# Biaxial strain in the (001) plane needed for a chosen minimum direct gap in AlBN2 (Pca2_1)

This search finds the biaxial strain in the (001) plane for which the minimum direct gap of AlBN2 (Pca2_1) equals 4.64 eV within 0.06 eV. Calculations: LDA, SIESTA. Geometries were taken from an earlier relaxation with r2SCAN. We can only run the calculations at -3, -1.5, 0, +1.5 and +3 %.

The first run, at +1.5 %, gives 4.18 eV. This is too low. One run does not show which way to go, so we try +3 %. It gives 3.94 eV.

A straight line through the last two runs reaches the target near -1.4 %. The closest available setting is -1.5 %, which gives 4.79 eV. The results at -1.5 % and +1.5 % bracket the target. The run at 0 %, in between, gives 4.47 eV. Neighbouring settings -1.5 % and 0 % bracket the target of 4.64 eV. Neither result is close enough. The nearer one is -1.5 %, with 4.79 eV. A straight line between them meets the target at about -0.8 %.